## Identifying one of the films that contain silicon with a specified work function

Among 12 films that contain silicon, a crystal with a work function of 3.65 eV is sought, within a tolerance of 0.05 eV. Each candidate is calculated in turn, with PBE in GPAW. The mean nearest-neighbour distance of each candidate is known from earlier calculations and is listed below.

```
candidate       crystal structure                    film  mean nearest-neighbour distance (Å)
PtSi(100)                    Pnma                   5.7 Å                               2.3942
ZrHfSi2(100)               P2_1/m                  10.6 Å                               2.6226
Si2Pb(11-20)                 P3m1                   6.3 Å                               2.5277
SiSnC2(11-20)                P3m1                   5.0 Å                               1.9193
TiPtSiGe(010)              Pmc2_1                   6.5 Å                               2.4853
MoSiGe(001)                  Cmcm                   9.3 Å                               2.5705
LaMnSi2(001)                 Cmcm                   8.1 Å                               2.5454
NiPtSiGe(010)              Pmc2_1                  18.0 Å                               2.3650
BaCaSi4(11-20)                  –  8 Å, Ba at the surface                               2.6281
FeSi(10-10)             NiAs type                   4.8 Å                               2.3093
YSi(100)                     Cmcm                   8.6 Å                               2.6976
HfSi(110)               NiAs type                   9.7 Å                               2.6784
```

For films that contain silicon, previous results indicate that the work function is mostly smaller when the mean nearest-neighbour distance is larger. This is used to order the candidates.

Starting with Si2Pb(11-20), the result was 4.58 eV.

Too high. Following the rule of thumb, YSi(100) was chosen next for its larger mean nearest-neighbour distance of 2.6976 Å, and it gave 3.69 eV.

This identifies the crystal in question, and no further candidates were examined.